Which of 12 crystals that contain aluminium has a band gap of 4.2 eV, within 0.2 eV? The band gap is calculated with HSE06 in VASP for one candidate at a time. Before these calculations, all structures had been relaxed with PBEsol. Candidates and their known mean atomic mass:

```
candidate     structure  mean atomic mass (u)
NaAl2Ag3B2S8         C2                    42
AlGaIn2SbAs3       Pmm2                    84
Ga3AlN4           Pm-3m                    37
AlGaBN3            P3m1                    25
Al5InAs2P4           P1                    44
LuAl2BiO6        P4/mmm                    53
NbCr2AlSe6           R3                    70
TaAlO4             Cmmm                    45
Al5GaAs6           Pmm2                    55
Y2Sc2AlGaN6          C2                    37
HfAlPd2         Heusler                   105
Al3GaSb4            R3m                    80
```

The choice relies on earlier results for crystals that contain aluminium: where the mean atomic mass is higher, the band gap is mostly smaller.

The first candidate is LuAl2BiO6, with a band gap of 3.8 eV. The value is too low. TaAlO4, with a lower mean atomic mass of 45 u, comes next and gives 3.4 eV. TaAlO4 moves the value away from the target. The rule of thumb fails here, and mean atomic mass is not the only factor. The search continues. Since the value fell short of the target, the next candidate was Ga3AlN4, with a lower mean atomic mass of 37 u. Its result was 2.2 eV. The value for Ga3AlN4 departs from the target, against expectation from mean atomic mass. Other factors matter. The search continues. To raise the result, the next crystal has a lower mean atomic mass: AlGaBN3, at 25 u. Its calculation gives 4.1 eV. This crystal is the one sought. Search complete.